**Density of Al4CuRh (P4/mmm) as a function of pressure**

A target density of 4.80 g/cm³, with a tolerance of 0.02 g/cm³, is set for Al4CuRh (P4/mmm). The required pressure is located by calculations with MACE-MPA-0 in MACE 0.3.16. Runs are restricted to 0, 3, 6, 9 and 12 GPa.

The first run, at 0 GPa, gives 4.57 g/cm³. The value obtained so far is too low. Since pressure raises the density, 6 GPa was run next, and 4.79 g/cm³ was obtained. With 4.79 g/cm³ at 6 GPa, the target is reached.